To find which of 9 crystals of space group P3m1 that contain sulfur reaches a band gap of 0.758 eV, to within 0.060 eV, the candidates go through G0W0@PBEsol calculations in VASP 6.6.1 one at a time. All geometries had first been relaxed with PBEsol, a different method from the one used here.

The following table lists the known mean atomic mass of each candidate.

```
candidate   mean atomic mass (u)
Zn2TeS                      72.6
CdZnS2                      60.5
CdSiCS                      46.1
Zn4SeS3                     54.6
BeCd3Se2S2                  71.0
MgCd3Se2S2                  72.9
Zn3CdS4                     54.6
Zn4TeSeS2                   66.5
Zn2Hg2SeS3                  88.4
```

Earlier results for crystals of space group P3m1 that contain sulfur show that those with a higher mean atomic mass mostly have a smaller band gap. This guides the choice of the next candidate. Calculated first, Zn2TeS yields a band gap of 1.111 eV. The value is above the target, so the next choice is MgCd3Se2S2, with a higher mean atomic mass of 72.9 u, and it gives 1.794 eV. The result for MgCd3Se2S2 moved away from the target, against the rule of thumb, so mean atomic mass is not all that counts. The search continues. Since the result is too high, the search turns to Zn2Hg2SeS3, whose mean atomic mass is higher at 88.4 u. Its result is 0.741 eV. This is the crystal the search was looking for, found after three runs.